# ZrMoC2 (P4/mmm): biaxial strain in the (001) plane required for a given strain normal to the plane

This search determined the biaxial strain in the (001) plane at which the strain normal to the plane of ZrMoC2 (P4/mmm) equalled 0.544 % within 0.070 %, using r2SCAN in VASP. The runs were restricted to the following settings: -1.5, -0.75, +0.75 and +1.5 %.

The run at -0.75 % came first and gave 0.312 %. It was known that a crystal that is stretched in a plane usually gets thinner across it. As the value was too low, -1.5 % was chosen next, and it gave 0.675 %. The search ended without a matching setting. Between -1.5 % and -0.75 %, which were adjacent, the results bracketed 0.544 % without either lying within the tolerance. The nearest value, 0.675 %, belonged to -1.5 %. A straight line through both results crossed 0.544 % near -1.23 %.